### Choosing from crystals that contain oxygen by band gap

To find which of 12 crystals that contain oxygen comes within 0.20 eV of a band gap of 1.68 eV, I ran PBE in the unnamed plane-wave code for one candidate at a time. The formation energy for each candidate, from earlier calculations:

```
candidate,structure,formation energy (eV/atom)
FeO,rock salt,-0.832
TaBiP4O10,Pc,-1.675
BaSr2Pb3O9,P-3m1,-1.596
TiSiN2O,P2_1,-1.678
TiVO4,Pmn2_1,-2.663
ZrO2,P4_2/nmc,-3.385
Na3VO4,I-42m,-2.154
GdScO3,Pnma,-3.493
ZnCdCu2O4,Cm,-0.730
HfNbSiGeO8,Cm,-2.429
LuAlO3,R-3c,-3.200
HfSnPb2O6,P4mm,-1.929
```

In earlier results for crystals that contain oxygen, the band gap was mostly smaller where the formation energy was higher. I took this as the guide for the search. I started with Na3VO4. Its band gap comes out as 3.83 eV. That is too high, so the next candidate has a higher formation energy: FeO, at -0.832 eV/atom. It gives 0.00 eV. The last two results give a linear estimate of about -1.412 eV/atom for the formation energy. Among the remaining candidates, BaSr2Pb3O9 is nearest at -1.596 eV/atom. It gives 0.00 eV. Too low. I moved to a lower formation energy with HfSnPb2O6 (-1.929 eV/atom), which gives 2.46 eV. A linear estimate through the last two results puts the formation energy at about -1.823 eV/atom. The nearest remaining crystal, TiSiN2O at -1.678 eV/atom, gives 2.42 eV. Above the target. TaBiP4O10 has a higher formation energy, -1.675 eV/atom, and gives 1.41 eV. The search is done and did not find the crystal. Judging from the rule and the six runs made, it should have a formation energy between -1.678 eV/atom and -1.675 eV/atom, and none of the candidates not yet tried lies between those values. Of what was computed, TaBiP4O10 came closest at 1.41 eV.